Selecting among films with (11-20) faces by surface energy

Using MACE-MPA-0+D3(BJ) in MACE 0.3.16, the surface energy was computed candidate by candidate to find, among 11 films with (11-20) faces, one at 1.519 J/m² within 0.040 J/m².

Values of the mean nearest-neighbour distance from earlier calculations were available for all candidates and are given below.

```
candidate          crystal structure   film  mean nearest-neighbour distance (Å)
AlAs(11-20)                 wurtzite  8.0 Å                                2.431
LiNbO3(11-20)                    R-3  5.2 Å                                1.911
InGaZnO4(11-20)                  R3m  5.0 Å                                1.955
Al4GaSb4P(11-20)                 R3m  8.5 Å                                2.548
GaAlSb2(11-20)                   R3m  8.8 Å                                2.642
InN(11-20)                  wurtzite  7.1 Å                                2.128
Ga4InAs2P3(11-20)                R3m  6.0 Å                                2.380
Al2TeC(11-20)                    R3m  5.4 Å                                2.093
YScAl2N4(11-20)                 R-3m  7.8 Å                                2.029
Mg4Te3Se(11-20)                 P3m1  4.5 Å                                2.642
In5Sb2As3(11-20)                 R3m  8.9 Å                                2.676
```

Previous results on films with (11-20) faces showed the mean nearest-neighbour distance and the surface energy mostly moving in opposite directions, those with a larger mean nearest-neighbour distance having a lower surface energy. This guided the search. First, 0.817 J/m² was obtained for Ga4InAs2P3(11-20). The value lay below the target, and the search moved to a smaller mean nearest-neighbour distance. The candidate YScAl2N4(11-20), with a mean nearest-neighbour distance of 2.029 Å, gave 2.545 J/m². The value lay above the target, and the search moved to a larger mean nearest-neighbour distance. The candidate InN(11-20), with a mean nearest-neighbour distance of 2.128 Å, gave 1.603 J/m². The search terminated after three runs without identifying the wanted crystal. Its mean nearest-neighbour distance was constrained by the results and the guiding rule to lie between 2.128 Å and 2.380 Å, yet the untried candidates all lay outside this range. The result closest to it was 1.603 J/m², obtained for InN(11-20).